# Matching a set Fermi velocity across crystals that contain oxygen

Among 10 crystals that contain oxygen, one with a Fermi velocity of 3.1 ×10⁵ m/s is sought. The tolerance is 0.1 ×10⁵ m/s. Calculations run one by one with GPAW and LDA. The crystal structures had been relaxed beforehand with PBEsol. The table gives the known mean atomic mass for every candidate.

| candidate | structure | mean atomic mass (u) |
|---|---|---|
| AgO | P4_2/mmc | 61.93 |
| CdHgO2 | P4/mmm | 86.25 |
| CdAgO2 | R-3m | 63.07 |
| CdFeO2 | P4/mmm | 50.06 |
| KVTeO | Pmm2 | 58.41 |
| Fe2SeO | R-3m | 51.66 |
| NaCdO2 | P4/mmm | 41.85 |
| KVSeO | Pmm2 | 46.25 |
| NaCaO2 | P4/mmm | 23.77 |
| MgFeO2 | P4/mmm | 28.04 |

This search draws on earlier results for crystals that contain oxygen. In those, the Fermi velocity was mostly higher when the mean atomic mass was higher. The next candidate is chosen accordingly. Candidate one is CdAgO2. The calculated value is 3.7 ×10⁵ m/s. The target is lower. Hence CdFeO2 is tried, whose mean atomic mass is lower at 50.06 u. Its value is 3.5 ×10⁵ m/s. The linear estimate from the last two results is a mean atomic mass of roughly 24.04 u. NaCaO2, with 23.77 u, is the closest of those left, and its result is 1.0 ×10⁵ m/s. If the last two results are joined by a straight line, the target corresponds to a mean atomic mass of roughly 45.85 u. Among those not yet calculated, KVSeO (46.25 u) is nearest, and the result is 2.4 ×10⁵ m/s. No match was found. For the wanted crystal, the mean atomic mass should lie between 46.25 u and 50.06 u. This follows from the results so far and from the rule that guided the search. No candidate left untried falls between these values. The result nearest to this range was that of CdFeO2, at 3.5 ×10⁵ m/s.